## Biaxial strain in the (010) plane required for a given band gap of PbO (Pmn2_1)

The biaxial strain in the (010) plane is sought at which PbO (Pmn2_1) has a band gap of 1.662 eV, with a tolerance of 0.006 eV. Calculations with LDA in FLEUR decide the question. Structures: relaxed with rev-vdW-DF2 prior to these calculations. The set of permitted settings is restricted to -1.6, -0.8, 0, +0.8 and +1.6 %.

A first calculation at 0 % returns 1.636 eV. Since the result lies below the target and one run fixes no direction, a further run is made at -1.6 %. It yields 1.557 eV. The linear estimate based on the last two runs is +0.53 %. At +0.8 %, the nearest setting available, the result is 1.658 eV. The tolerance is met, and no further runs are needed. The search took three runs.